The question was at which share of Si replaced by Sn the mean nearest-neighbour distance of Si3Ge3N8 (Pm) would reach 1.9034 Å, within 0.0070 Å. Calculations with MACE-MPA-0 in MACE were used to answer it. Calculations could be performed at 0, 33.3, 66.7 and 100 %, and at these settings alone.

The value obtained in the first run, at 33.3 %, was 1.8010 Å.
The value was too low. Since one run alone did not indicate the direction, a second one followed at 0 %, giving 1.7694 Å.
The last step had gone the wrong way, so the next run was made on the other side, at 66.7 %. It gave 1.8432 Å.
The value had moved the right way but not far enough. The next run was made further along, at 100 %, and gave 1.9043 Å.
The result was therefore close enough to the target of 1.9034 Å, and no further runs were made.
Between the runs, a value of exactly 1.9034 Å was estimated to lie at about 99.5 %.